# Finding the thickness of a film with (100) faces that brings Na3AsSe4 (P-42_1c) to a chosen minimum direct gap

At which thickness of a film with (100) faces does the minimum direct gap of Na3AsSe4 (P-42_1c) reach 1.566 eV, within 0.040 eV? Calculations with PBE in VASP answer this. Each candidate setting must come from this list: 7.4, 11.1, 14.8 and 18.6 Å.

We start at 18.6 Å and obtain 0.720 eV. The search starts at an extreme setting, and the value there is too low. That leaves only one direction to go. Setting 11.1 Å comes next and yields 0.942 eV. That step helped but fell short, and the next run goes further, to 7.4 Å, yielding 1.551 eV. This result lies close enough to the target of 1.566 eV, and the search ends after three runs.